### How the biaxial strain in the (100) plane must be set to reach the wanted mean nearest-neighbour distance in GaCuW2O8 (C2/c)

We seek the biaxial strain in the (100) plane at which GaCuW2O8 (C2/c) has a mean nearest-neighbour distance of 1.8900 Å (tolerance 0.0006 Å). The mean nearest-neighbour distance is calculated with r2SCAN, using VASP 6.6.1. The available settings are -2, -1, 0, +1 and +2 %. Runs cannot be performed anywhere else.

Starting at -2 %, the calculation gives 1.8774 Å. So far the result is too low, and stretching a crystal usually moves its atoms apart. This points to 0 %, where we obtain 1.8837 Å.

A straight line through the last two runs reaches the target at about +2.0 %. The nearest available setting is +2 %, which gives 1.8901 Å. That is close enough to the target, so we stop here.